This search looks for the strain along [001] under uniaxial stress that brings the mean nearest-neighbour distance of Sc3AlN4 (Cmmm) to 2.1666 Å, within 0.0010 Å, using CHGNet 0.3.0 in the chgnet package. Runs are possible only at -1, 0, +1 and +2 %.

Starting at -1 %: 2.1713 Å. First run at an end of the range: too high. Remaining settings all lie on one side, and 0 % is next, with 2.1665 Å. The search ends with this run, as the result lies within the tolerance. By interpolation between the runs, the setting for exactly 2.1666 Å is about -0.02 %.